Which biaxial strain in the (0001) plane gives CaCuP (P6_3/mmc) the mean nearest-neighbour distance we want?

For CaCuP (P6_3/mmc), the aim is a mean nearest-neighbour distance of 2.545 Å, within 0.002 Å. The question is what biaxial strain in the (0001) plane gets there, and PBEsol calculations in Quantum ESPRESSO 7.5 answer it. The calculations can only be run at a fixed set of settings: -1, -0.5, 0, +0.5 and +1 %.

Starting at 0 %, the calculation gives 2.537 Å. It is well established that stretching a crystal usually moves its atoms apart. Given that the current value is too low, +0.5 % is the natural next choice, and it yields 2.546 Å.

With that, the target of 2.545 Å is met within the tolerance after two runs. Strictly, interpolation between the runs suggests 2.545 Å is hit at about +0.444 %.